### Tuning the minimum direct gap of ZnS (zinc blende) by strain along [111] under uniaxial stress

This page records a search for the strain along [111] under uniaxial stress that brings the minimum direct gap of ZnS (zinc blende) to 2.11 eV (tolerance 0.01 eV), using PBE as implemented in GPAW. The geometries were taken from an earlier relaxation performed with PBEsol. Runs can be carried out at 0, +0.8, +1.6 and +2.4 % and at no other settings.

The value obtained at 0 %, the starting point, is 2.23 eV. With the first run at the outermost setting and its value too high, only settings on the opposite side are left to consider. The next run, at +0.8 %, gives 2.19 eV. The last two runs, joined by a straight line, point to approximately +2.40 %. At +2.4 %, the closest available setting, the value is 2.10 eV. The tolerance is satisfied with this run, which concludes the search after three runs.